The aim is the pressure at which ScAgSe2 (P-3m1) has a band gap of 0.36 eV (tolerance 0.01 eV). Runs were done with LDA in FLEUR MaX-R8.1. All calculations use structures relaxed previously with PBEsol. Only 0, 1, 2 and 3 GPa can be run, and nothing in between.

A first run at 2 GPa yields 0.27 eV. That is too low, and one run does not show which direction helps, so I ran 3 GPa as well: 0.22 eV. A straight line through the last two runs hits the target at about 0.2 GPa. The nearest available setting is 0 GPa, which gives 0.36 eV. That is within the tolerance of the target, so the search stops here after three runs.